**Finding a wanted band gap among crystals of space group Imm2**

Among 9 crystals of space group Imm2, I searched for one with a band gap of 2.0 eV, within 0.1 eV. The calculations used mBJ in VASP 6.6.1, one candidate per run. The structures were not relaxed with the method used here. That step was done with r2SCAN. This table lists the known mean atomic mass of every candidate.

```
candidate   mean atomic mass (u)
Al3Sb2As                    66.6
Na2Bi2S3O                   72.0
LaSc3O6                     37.0
TaNbAs2                    105.9
In3AsP2                     80.2
Sn2SeS3                     68.8
Al2GaSb2As                  73.7
Al2InSb3                    89.0
MgZn2O3                     33.8
```

I went by a trend seen in earlier results for crystals of space group Imm2. Those with a higher mean atomic mass mostly have a smaller band gap.

Na2Bi2S3O came first. Its band gap is 0.6 eV. The result is below the target. I moved to a crystal with a lower mean atomic mass, LaSc3O6 with 37.0 u. It comes out at 4.3 eV. The linear estimate from the last two results points to a mean atomic mass near 58.8 u. The closest remaining candidate is Al3Sb2As, with 66.6 u. Its result is 1.6 eV. The short answer is that the search found nothing. In total it took three runs. Based on what we computed and on the search rule, the mean atomic mass we need lies between 37.0 u and 66.6 u. I went through the candidates we had not tried yet. None of them has a mean atomic mass in that range. The best we got was 1.6 eV, for Al3Sb2As.